The task: find the biaxial strain in the (001) plane at which CrMo2N3 (Cmc2_1) has a density of 8.43 g/cm³, give or take 0.02 g/cm³. Each trial is a PET-OMat-S calculation run in UPET. Only the settings -1.2, 0, +1.2 and +2.4 % are open to us, so we work with these.

Run one is at 0 % and yields 8.29 g/cm³. With the result too low, we use a piece of physics: stretching a crystal usually lowers its density. That puts the next setting at -1.2 %, and the calculation gives 8.42 g/cm³. That is within the tolerance of the target, so no further runs are needed.